This section follows a search through 10 crystals that contain scandium for an effective hole mass of 0.496 mₑ, with a tolerance of 0.030 mₑ, where each candidate was calculated in turn with LDA in CP2K. Each structure entered these calculations after a prior relaxation with r2SCAN. Known from earlier work, the minimum direct gap of each candidate appears in the table below.

| candidate | structure | minimum direct gap (eV) |
|---|---|---|
| ScZnAlO4 | Imma | 3.31 |
| Sc7AlN8 | Fmm2 | 1.27 |
| ScAlN2 | Cm | 0.53 |
| ScAl2B5P8 | Cm | 0.37 |
| Sc4GaIn3N8 | Pm | 1.10 |
| YScInN3 | I4mm | 0.55 |
| ScAl4Ga3N8 | Cm | 3.10 |
| Sc5AlN6 | R32 | 1.55 |
| YSc2InN4 | Cmmm | 0.66 |
| Sc4AlInN6 | C2/m | 1.56 |

Earlier results for crystals that contain scandium show that those with a larger minimum direct gap mostly have a larger effective hole mass, and this guided the choice of candidates.

1. For Sc7AlN8, the first candidate, the calculated effective hole mass is 0.363 mₑ.
2. As the result falls short of the target, Sc4AlInN6, with a larger minimum direct gap of 1.56 eV, is calculated next and gives 0.491 mₑ.

The value is close enough to 0.496 mₑ to identify this crystal as the one sought, after two runs.